## Strain along [001] under uniaxial stress as a control parameter for the uniaxial stress of BaTi2PbO6 (Pmm2)

For BaTi2PbO6 (Pmm2), the strain along [001] under uniaxial stress is sought at which the uniaxial stress comes to -1.395 GPa, with a tolerance of 0.100 GPa. Each run is a PBEsol calculation in Quantum ESPRESSO. Calculations are available only at -2, -1, +1 and +2 %.

Beginning at -1 %, the calculation returns -0.602 GPa. So far the value is too high. It is known that more stretching needs more tensile stress. The next run accordingly used -2 % and obtained -1.401 GPa.

This lies within the tolerance, and the search ends after two runs. An interpolation between the calculated points puts exactly -1.395 GPa at about -1.99 %.